Pressure as a control parameter for the lattice parameter a of H4CSN2 (P2_1/c)

At which pressure does the lattice parameter a of H4CSN2 (P2_1/c) reach 3.44 Å, within 0.03 Å? This section answers the question with PET-MAD-S 1.6+D3(BJ) calculations in UPET 0.3.1. Calculations are available only at 0, 2, 4 and 8 GPa.

The initial run is made at 0 GPa and gives 4.03 Å. So far the value is too high. It is known that pressure usually shortens the lattice parameters. The next run accordingly used 4 GPa and obtained 3.62 Å. Since the last step did not go far enough, the setting is advanced to 8 GPa, which yields 3.45 Å. The result is close enough to 3.44 Å to lie within the tolerance, so the search stops here.